This search varies the biaxial strain in the (001) plane for Ba2ZrSnO6 (P4/mmm). The target band gap is 2.827 eV, within 0.008 eV. Each run is a calculation with rSCAN in VASP 6.6.1. Before these calculations, the structures had been relaxed with PBEsol. The choice of setting is limited to -0.5, 0, +0.5 and +1 %.

First run at 0 %. Result: 2.882 eV. Too high. With one run, the way to go is unclear. The second run, at +0.5 %, gives 2.830 eV. This is within the tolerance. The search ends.